## Finding the strain along [100] under uniaxial stress that gives Ta3N5 (Cmcm) a wanted volume per atom

We want to find the strain along [100] under uniaxial stress at which the volume per atom of Ta3N5 (Cmcm) reaches 12.56 Å³, within 0.01 Å³. To answer this, we run calculations with PET-OMAD-S in UPET 0.3.1. The calculations are possible at -3, -1.5, 0, +1.5 and +3 % and at no other setting.

We begin with a run at 0 %, which gives 12.67 Å³. The current value is too high, and stretching a crystal usually gives it more volume. The next setting is therefore −3 %. It returns 12.56 Å³. At −3 % we obtain 12.56 Å³, which matches the target of 12.56 Å³ within the tolerance, after two runs in total.